At which pressure does the band gap of ZnSn2Pb3S6 (P4mm) reach 0.441 eV, to within 0.006 eV? Calculations with rSCAN in VASP can answer that. The structures themselves come from an earlier relaxation with r2SCAN. The calculations can only be run at a fixed set of settings: 0, 0.5, 1 and 1.5 GPa.

At 1 GPa, the starting point, the result is 0.358 eV. With the value too low and no direction yet known, the next calculation goes to 0.5 GPa. It returns 0.398 eV. Going by a straight line through the last two runs, the target should be near -0.04 GPa. The nearest setting, 0 GPa, produces 0.441 eV. With that, the target of 0.441 eV is met within the tolerance after three runs.